### Finding the pressure that gives CaCl2 (rutile) a target effective hole mass

This search asks at which pressure the effective hole mass of CaCl2 (rutile) reaches 1.808 mₑ, within 0.010 mₑ. SCAN calculations in VASP answer it. A run is possible at 0, 1.5, 3 and 6 GPa, and at no setting in between or beyond.

The search begins at 0 GPa, which gives 2.067 mₑ. A value that is too high at the outermost setting leaves only one direction open. The search therefore tries 1.5 GPa next and obtains 1.974 mₑ. The last two runs, joined by a straight line, point to about 4.2 GPa. The closest available setting, 3 GPa, gives 1.908 mₑ. A straight line through the two latest runs hits the target at roughly 5.3 GPa. At 6 GPa, the nearest available setting, the result is 1.810 mₑ. This value falls within the tolerance of the target, so the search ends here after four runs.